We want the biaxial strain in the (0001) plane at which CoIr (NiAs type) has a volume per atom of 13.38 Å³, within 0.04 Å³. The calculations for this are done with PBE in VASP. We can only run the calculations at the following settings: 0, +1.2, +2.4 and +3.6 %. Values in between are not available.

We start at 0 % and get 12.93 Å³. So far the value is too low. Here some physics helps: stretching a crystal usually gives it more volume. Following that, we try +2.4 % and get 13.40 Å³. This falls within the tolerance, so the search is finished.